**A search among films with (10-10) faces for a given maximum atomic spin moment**

Which of 10 films with (10-10) faces has a maximum atomic spin moment of 2.486 μB, within 0.100 μB? To find out, we calculate the maximum atomic spin moment for one candidate after another with PBEsol in SIESTA. The table below collects the density of states near the Fermi level for every candidate, taken from earlier calculations.

| candidate | crystal structure | film | DOS within 0.2 eV of the Fermi level (states/eV per atom) |
|---|---|---|---|
| MnBi(10-10) | NiAs type | 3.7 Å | 0.484 |
| InNi3(10-10) | P6_3/mmc | 4.6 Å | 1.350 |
| Ba2TiMnSe5S(10-10) | – | 12 Å, S at the surface | 0.274 |
| CoPdSn2(10-10) | P-3m1 | 3.4 Å | 1.272 |
| Mn3CrTe4(10-10) | P-3m1 | 10.7 Å | 0.646 |
| Ba2TiMnSe6(10-10) | – | 12 Å, Se at the surface | 0.312 |
| MnNiTe2(10-10) | P-3m1 | 6.9 Å | 0.607 |
| CrAg2O2(10-10) | P-3m1 | 7.6 Å | 0.346 |
| CdCoO2(10-10) | R-3m | 5.3 Å | 0.724 |
| CoSn(10-10) | P6/mmm | 6.0 Å | 1.155 |

Since earlier results for films with (10-10) faces show that those with a higher density of states near the Fermi level mostly have a smaller maximum atomic spin moment, we let the density of states near the Fermi level guide which candidate comes next.

1. Starting with CoSn(10-10), the maximum atomic spin moment is 0.807 μB.
2. Because the result is too low, we choose MnNiTe2(10-10) next, whose density of states near the Fermi level of 0.607 states/eV per atom is lower. Its value is 3.775 μB.
3. A linear estimate based on the last two results points to a density of states near the Fermi level of about 0.845 states/eV per atom. Among the candidates still open, CdCoO2(10-10) (0.724 states/eV per atom) is nearest, giving 2.465 μB.

With this result the search is complete, as this crystal is the one we set out to find.